### Searching crystals that contain hafnium for a chosen maximum zone-centre phonon frequency without LO shift

The task: find, among 10 crystals that contain hafnium, a crystal whose maximum zone-centre phonon frequency without LO shift equals 355.4 cm⁻¹ to within 10.0 cm⁻¹. MACE-MPA-0 calculations in MACE handle one candidate at a time. We start from the volume per atom of the candidates, which earlier calculations provide and the following table shows.

```json
[
  {"candidate": "Sr3HfMoO7", "structure": "I4mm", "volume per atom (Å³)": 14.641},
  {"candidate": "Hf3MoN2", "structure": "Imm2", "volume per atom (Å³)": 14.777},
  {"candidate": "KHf2BiO6", "structure": "Pmm2", "volume per atom (Å³)": 14.507},
  {"candidate": "BaMgZrHfO6", "structure": "Pmmm", "volume per atom (Å³)": 14.360},
  {"candidate": "Sr2HfNbO6", "structure": "P4/m", "volume per atom (Å³)": 13.769},
  {"candidate": "HfTi2NbO8", "structure": "C2/m", "volume per atom (Å³)": 11.684},
  {"candidate": "ZrHfTaO6", "structure": "P3m1", "volume per atom (Å³)": 10.894},
  {"candidate": "HfSi2GeO8", "structure": "Cmm2", "volume per atom (Å³)": 9.489},
  {"candidate": "Mg2HfTiO6", "structure": "Pmm2", "volume per atom (Å³)": 14.151},
  {"candidate": "HfTiV2Si4", "structure": "R3m", "volume per atom (Å³)": 15.057}
]
```

For crystals that contain hafnium, earlier results link a larger volume per atom mostly to a lower maximum zone-centre phonon frequency without LO shift. We pick candidates with this in mind.

The first candidate is Hf3MoN2, and its maximum zone-centre phonon frequency without LO shift comes out as 527.1 cm⁻¹. Since the value is too high, we choose HfTiV2Si4, with a larger volume per atom of 15.057 Å³, and obtain 353.2 cm⁻¹. The result satisfies the target 355.4 cm⁻¹, so the search ends here. It takes two runs.